Using PBEsol in GPAW, we calculate the effective hole mass of 12 crystals of space group R3m that contain chlorine one at a time until one comes to 0.23 mₑ, within 0.05 mₑ.

We already have the minimum direct gap for each candidate from previous calculations:

```
candidate,minimum direct gap (eV)
Rb2SeI3Cl3,1.5
Rb2TeBr3Cl3,2.4
Cs2Tl2I3Cl3,0.9
Cs2TeI3Cl3,2.0
Cu3TeS3Cl,0.9
BaSnNCl,1.6
Mg2SbCl,0.7
CsGeCl3,1.0
K2TeBr3Cl3,2.4
Cs2SnI3Cl3,0.8
CsLuBr2Cl2,4.4
Cs2HfI3Cl3,2.5
```

In earlier results for crystals of space group R3m that contain chlorine, candidates with a larger minimum direct gap have mostly had a larger effective hole mass, which points the search in a useful direction.

Our first choice is Cs2Tl2I3Cl3. Its effective hole mass is 0.66 mₑ. To bring the value down, we pick Mg2SbCl, whose minimum direct gap of 0.7 eV is smaller. This yields 0.23 mₑ. Since the result lies within the tolerance, this is the crystal sought and no further candidates need checking.